Films that contain carbon screened for a given minimum direct gap

Among 9 films that contain carbon, we looked for a crystal with a minimum direct gap of 1.53 eV, within 0.10 eV. Each candidate was calculated separately with r2SCAN in VASP 6.6.1. The mean nearest-neighbour distance of each candidate was already known from earlier calculations and is listed below.

\begin{tabular}{lrrr}
\hline
candidate & crystal structure & film & mean nearest-neighbour distance (Å) \\
\hline
GePb3C2(11-20) & P3m1 & 5.9 Å & 2.1793 \\
Si2GeSnC2(11-20) & P3m1 & 3.5 Å & 1.9260 \\
ZrSiC2(11-20) & R3m & 6.6 Å & 1.9231 \\
CO2(100) & P4\_12\_12 & 4.0 Å & 1.2426 \\
CaC2(010) & C2/c & 4.1 Å & 1.6513 \\
HfSi2C3(110) & Cmc2\_1 & 9.9 Å & 1.8908 \\
TiSiC2(11-20) & P3m1 & 9.7 Å & 1.8802 \\
SrC2(110) & I4/mmm & 5.8 Å & 1.7642 \\
Ba2Li2CS(11-20) & P-6m2 & 8.3 Å & 2.4040 \\
\hline
\end{tabular}

The choice of the next candidate followed earlier results for films that contain carbon, in which a larger mean nearest-neighbour distance was mostly accompanied by a smaller minimum direct gap.

1. First, Si2GeSnC2(11-20) was calculated, giving a minimum direct gap of 1.15 eV.
2. That was too low, so a crystal with a smaller mean nearest-neighbour distance came next: TiSiC2(11-20), whose mean nearest-neighbour distance was 1.8802 Å. It gave 1.16 eV.
3. The value fell short of the target, so the search turned to a crystal with a smaller mean nearest-neighbour distance, SrC2(110) at 1.7642 Å. The result was 3.01 eV.

The search ended without a match. From the results so far and the rule that guided the search, the wanted crystal was expected to have a mean nearest-neighbour distance between 1.7642 Å and 1.8802 Å, but none of the untried candidates fell in that range. The closest result was that of TiSiC2(11-20), at 1.16 eV.